### Dependence of the density of AlBP2 (P3m1) on strain along [1-100] under uniaxial stress

Calculations with r2SCAN in VASP are used to find the strain along [1-100] under uniaxial stress at which AlBP2 (P3m1) has a density of 2.54 g/cm³, within 0.01 g/cm³. Runs are restricted to -3, -1.5, 0, +1.5 and +3 %.

The search is started at 0 %, where 2.59 g/cm³ is obtained. The value obtained so far is too high. Since stretching a crystal usually lowers its density, +3 % was run next, and 2.54 g/cm³ was obtained. The tolerance is met, and the search is concluded after two runs.